The question here is which of 12 crystals of three elements has a mean nearest-neighbour distance of 2.327 Å, within 0.030 Å. We calculate the mean nearest-neighbour distance for one candidate at a time with LDA+U in Quantum ESPRESSO. The mean atomic mass is already known for every candidate, as listed below.

| candidate | structure | mean atomic mass (u) |
|---|---|---|
| AlCuTe2 | P3m1 | 86.4 |
| Mg5CdO6 | P-6m2 | 27.5 |
| VCdO3 | Cmmm | 42.3 |
| Cd4SeS3 | P3m1 | 78.1 |
| Zn2SiO4 | spinel | 31.8 |
| MnPS3 | C2/m | 36.4 |
| Ti3SiO8 | Immm | 25.0 |
| Zn4SeS3 | P3m1 | 54.6 |
| Hg4SeS3 | P3m1 | 122.2 |
| ZnCdO2 | Cmmm | 52.4 |
| SrZrO3 | cubic perovskite | 45.4 |
| MgZnO2 | P4/mmm | 30.4 |

To choose among the candidates, we lean on earlier results for crystals of three elements. In those, a higher mean atomic mass mostly came with a larger mean nearest-neighbour distance.

1. Our first calculation is for Ti3SiO8. The result is 1.841 Å.
2. That is too low, so we pick a crystal with a higher mean atomic mass next: Cd4SeS3, whose mean atomic mass is 78.1 u. It gives 2.511 Å.
3. From the last two results, a straight line suggests a mean atomic mass of about 63.5 u. Among the remaining crystals, Zn4SeS3 with 54.6 u is closest. It gives 2.313 Å.

The result falls inside the tolerance, so this crystal is the one we were after.